Finding a target minimum direct gap among crystals of space group I-4m2

This search looked among 11 crystals of space group I-4m2 for one with a minimum direct gap of 1.5 eV, within 0.1 eV. Candidates were calculated one after another using AM05 in SIESTA.

The table below lists the formation energy of the candidates, taken from earlier calculations.

```
candidate	formation energy (eV/atom)
Mg4SbNCl2	-0.8551
Ga5AsP4	-0.3830
NbAlO4	-2.8324
MgZn4O5	-1.6823
B3Sb2As	0.2903
Al3Sb2As	-0.1750
Zn5TeSe2S2	-0.5525
NbInO4	-2.2579
Zn4CdO5	-1.3561
Si2Ge3Sn	0.0630
Sc2AlInN4	-1.2868
```

In earlier results for crystals of space group I-4m2, those with a higher formation energy mostly had a smaller minimum direct gap, and this trend guided the search.

The first calculation, for Al3Sb2As, gave a minimum direct gap of 1.0 eV. The value fell short of the target, so the search moved to a lower formation energy, taking Sc2AlInN4 (-1.2868 eV/atom). It gave 1.5 eV. With this, the crystal matching 1.5 eV had been found, after two runs.